### Which of the crystals of four elements has the Debye temperature we need

Out of 11 crystals of four elements, we want the one with a Debye temperature of 421.5 K within 10.0 K. The Debye temperature comes from rigid-ion Morse calculations in LAMMPS, done candidate by candidate.

Below is the mean atomic mass of each candidate, known before the search starts.

```
candidate,mean atomic mass (u)
Ba6SiGeO10 (I-42m),60
BaSrZr2O6 (I-42m),50
Zn2GeSnO6 (C2/m),42
Sr2CaTi2O7 (I4mm),35
ZrMn2GeO6 (R3),37
Mg3ZnSi2O8 (R-3m),23
Sr2ZrSnO6 (Amm2),48
Zn4SiGe3O12 (R3),35
Ba2SrSn3O9 (P-3m1),57
BaMgMnO3 (Imm2),44
SrSc2ZrO6 (Pmc2_1),36
```

A useful guide for crystals of four elements: in earlier results, a higher mean atomic mass mostly came with a lower Debye temperature. We choose candidates with this in mind.

The first candidate is ZrMn2GeO6. Its Debye temperature comes out as 623.2 K. Too high. The next candidate is Ba2SrSn3O9, with a higher mean atomic mass of 57 u, and it gives 502.6 K. That is too high, so next we take a crystal with a higher mean atomic mass: Ba6SiGeO10, whose mean atomic mass is 60 u. It gives 316.8 K. End of search, three runs in total. To reach 421.5 K, the crystal would need a mean atomic mass between 57 u and 60 u, as both the results and the search rule indicate. None of the remaining untried candidates lies there. The closest value we obtained was 502.6 K, for Ba2SrSn3O9.